For BN (P6_3/mmc), the biaxial strain in the (0001) plane was varied to bring the minimum direct gap to 3.349 eV, within 0.010 eV. Each run was a GFN1-xTB calculation in tblite 0.8.0. We were able to run the calculations at -3, -2, -1 and 0 % and at no other settings.

The search began at -2 %, with a result of 3.532 eV. The value was above the target. Since one run could not show the direction, a second run was made at -1 %, which gave 3.440 eV. A linear estimate based on the last two runs gave about 0.0 %. The run at the nearest available setting, 0 %, gave 3.349 eV. This result was close enough to the target of 3.349 eV, and the search was stopped after three runs.